Using PBE in VASP, we calculate the ionisation energy of 11 films that contain hydrogen one by one until one reaches 5.83 eV, within 0.10 eV. The table below lists the band gap of each candidate, taken from earlier calculations.

```
candidate       crystal structure                              film  band gap (eV)
ScH2Cl(11-20)              P6/mmm                             7.1 Å            1.2
LaH3(110)                   Fm-3m                             5.9 Å            1.1
MgH2(001)                  rutile                            12.0 Å            3.4
CaHF(110)            half-Heusler                            11.6 Å            3.9
SrCa2H2F4(110)                  –            10 Å, H at the surface            4.5
Si3H(111)                       –  10 Å, H-capped, H at the surface            1.1
NaH(110)                rock salt                             6.8 Å            2.9
AlHO2(110)                   Pnma                             6.9 Å            3.1
CsH(110)                CsCl type                             5.4 Å            2.1
Rb2KScH6(110)               Fm-3m                            13.0 Å            2.7
Rb5H4Cl(001)               I4/mmm                            12.4 Å            2.8
```

For films that contain hydrogen, previous results suggest a simple guide: where the band gap is larger, the ionisation energy is mostly higher as well. The candidates are picked with this in mind.

We begin with CaHF(110). Its ionisation energy comes out as 4.89 eV. That is too low, so the next candidate has a larger band gap: SrCa2H2F4(110), with 4.5 eV. It gives 5.79 eV. With this result the search is complete, and this is the crystal that was looked for.